Density of CuRh2Se4 (spinel) as a function of pressure

We search for the pressure that brings the density of CuRh2Se4 (spinel) to 7.916 g/cm³ within 0.050 g/cm³, using r2SCAN in VASP. We can run calculations only at 0, 5, 10, 15 and 20 GPa.

Starting at 0 GPa, the result is 7.099 g/cm³.

The current result is too low, and pressure raises the density. The search therefore tries 10 GPa next and obtains 7.697 g/cm³.

A linear estimate from the last two results points to roughly 13.7 GPa, so the next run goes to 15 GPa, the closest available setting, and returns 7.940 g/cm³.

This lies within the tolerance around the target of 7.916 g/cm³, so the search stops after three runs.